The task is to find which of 10 films with (10-10) faces has a surface energy of 0.824 J/m², within 0.080 J/m². For this, the surface energy of one candidate after another is calculated with PET-MAD-S 1.6, using UPET.

The mean nearest-neighbour distance of each candidate is known from earlier calculations and is listed in the following table.

\begin{tabular}{lrrr}
\hline
candidate & crystal structure & film & mean nearest-neighbour distance (Å) \\
\hline
NiCuSb2(10-10) & P-3m1 & 14.0 Å & 2.535 \\
ZrNbC2(10-10) & R-3m & 4.6 Å & 2.085 \\
ZnSe(10-10) & wurtzite & 10.3 Å & 2.398 \\
Al6As5P(10-10) & P31m & 12.1 Å & 2.411 \\
Al5GaN6(10-10) & P31m & 9.4 Å & 1.840 \\
RbZnBr3(10-10) & P6\_3/mmc & 6.4 Å & 2.771 \\
BP(10-10) & wurtzite & 11.0 Å & 1.918 \\
CdS(10-10) & wurtzite & 3.6 Å & 2.454 \\
Pd2As(10-10) & P-62m & 17.3 Å & 2.499 \\
Al6CuPt2(10-10) & P-3m1 & 14.3 Å & 2.479 \\
\hline
\end{tabular}

Among films with (10-10) faces, a larger mean nearest-neighbour distance has mostly been found together with a lower surface energy in earlier results. The search is guided by this rule.

1. First, Pd2As(10-10) is calculated, and a value of 0.965 J/m² is found.
2. The value is too high. The next candidate is therefore NiCuSb2(10-10), whose mean nearest-neighbour distance of 2.535 Å is larger, and 0.782 J/m² is found for it.

NiCuSb2(10-10) meets the target with 0.782 J/m², after two runs.